At what biaxial strain in the (001) plane does Sn2SeS3 (P2_1/m) reach a volume per atom of 22.973 Å³, to within 0.030 Å³? I run PET-OMat-S+D3(BJ) calculations in UPET to answer that. Keep in mind that the setup allows -2.25, -1.5, -0.75 and 0 % and nothing else.

The first result, at -1.5 %, is 23.167 Å³. So far the value comes out too high. I choose -2.25 % next because stretching a crystal usually gives it more volume, and it gives 22.956 Å³. At -2.25 % I get 22.956 Å³, which is within range of 22.973 Å³. That takes two runs.